Which of 10 crystals of space group Pmmn has a Fermi velocity of 9.84 ×10⁵ m/s, within 0.30 ×10⁵ m/s? To answer this, we calculated the Fermi velocity of the candidates one at a time, with PBEsol in the unnamed code.

Earlier calculations have already given the mean nearest-neighbour distance for every candidate, and these values are collected in the following table.

```
candidate  mean nearest-neighbour distance (Å)
AgPt                                    2.7443
CuIr                                    2.5770
AlAg                                    2.6902
AgPd                                    2.7563
InBi                                    3.1103
CuRh                                    2.5643
AgAu                                    2.8457
CuPt                                    2.5584
AlSb                                    2.7865
NiSi                                    2.3302
```

Among crystals of space group Pmmn, a larger mean nearest-neighbour distance has generally gone together with a higher Fermi velocity in earlier results, so the search was steered accordingly.

1. Our starting point was AgPt, for which the calculation gave 7.20 ×10⁵ m/s.
2. Since the value lay below the target, the next candidate was AgAu, which has a larger mean nearest-neighbour distance of 2.8457 Å, and its calculation returned 11.31 ×10⁵ m/s.
3. Drawing a straight line through the two most recent results points to a mean nearest-neighbour distance of roughly 2.8094 Å. Among the candidates left, AlSb lies closest, at 2.7865 Å, and its calculation returned 8.84 ×10⁵ m/s.

After three runs, the search closes without finding the crystal it was looking for. The rule behind the search, applied to the results so far, calls for a mean nearest-neighbour distance between 2.7865 Å and 2.8457 Å, but no candidate that remains untried lies within those bounds. Of the crystals computed, AlSb came closest, with 8.84 ×10⁵ m/s.